Li8HfO6 (R-3) and its density: a scan of pressure

Runs with PBEsol in Quantum ESPRESSO are used to determine the pressure at which Li8HfO6 (R-3) has a density of 4.16 g/cm³, within 0.02 g/cm³. Calculations are available only at 0, 3, 6, 9 and 12 GPa.

At 12 GPa, the first calculation gives 4.60 g/cm³. At this stage the result is too high. It is known that pressure raises the density, so the search moved to 9 GPa, which gave 4.50 g/cm³.

On a linear estimate from the two latest runs, the target lies near -1.2 GPa. The nearest setting is 0 GPa, giving 4.17 g/cm³. The result is within the tolerance, and no further runs are needed.